**Tuning the density of states near the Fermi level of GaN (rock salt) by varying the share of N replaced by P**

The aim of this part was to find the share of N replaced by P at which the density of states near the Fermi level of GaN (rock salt) reached 0.374 states/eV per atom, within 0.010 states/eV per atom. To answer this, calculations were run with HSE06 in the unnamed code. For this question, the available settings were 25, 50, 75 and 100 %, and each run used one of these values.

A first run was made at 50 %. It gave 0.286 states/eV per atom. The value was below the target. Since one run could not show the direction, a second run was made at 100 %, which gave 0.412 states/eV per atom. From a straight line through the two most recent runs, the target lay at about 85 %. The next run was made at 75 %, the nearest available setting, and gave 0.369 states/eV per atom. This result was close enough to the target of 0.374 states/eV per atom, and the search was stopped after three runs.

The runs were recorded in the table below in the same order as they were made.

| share replaced (%) | DOS within 0.4 eV of the Fermi level (states/eV per atom) |
|---|---|
| 50 | 0.286 |
| 100 | 0.412 |
| 75 | 0.369 |